Using r2SCAN in VASP 6.6.1, the minimum direct gap is calculated for candidates from 10 crystals that contain nitrogen in turn until one lies within 0.080 eV of 1.584 eV. All structures had previously been relaxed with PBE. The candidates and their known mean atomic mass are as follows.

| candidate | mean atomic mass (u) |
|---|---|
| Sc2BiN3 (Immm) | 56.82 |
| Sc2AlN3 (I-4m2) | 26.49 |
| AlIn2N3 (I-4m2) | 49.77 |
| ScAl2InN4 (Pmm2) | 33.72 |
| Al3BN4 (P3m1) | 18.47 |
| Ba3BiN (P6_3/mmc) | 127.00 |
| Hf5SiN8 (R-3m) | 73.76 |
| GaAlN2 (R3m) | 31.18 |
| ScInN2 (P4/nmm) | 46.95 |
| LuYGaN3 (Imm2) | 62.60 |

The candidates are crystals that contain nitrogen. For such crystals that contain nitrogen, earlier results link a higher mean atomic mass with a smaller minimum direct gap in most cases. The choice relies on this link.

1. The first calculation, for ScInN2, yields a minimum direct gap of 1.027 eV.
2. To bring the value up, GaAlN2 is calculated next, with a lower mean atomic mass of 31.18 u. It yields 3.010 eV.
3. Above target. Next is ScAl2InN4, chosen for its higher mean atomic mass (33.72 u), with the result 1.621 eV.

This crystal meets the target, which ends the search.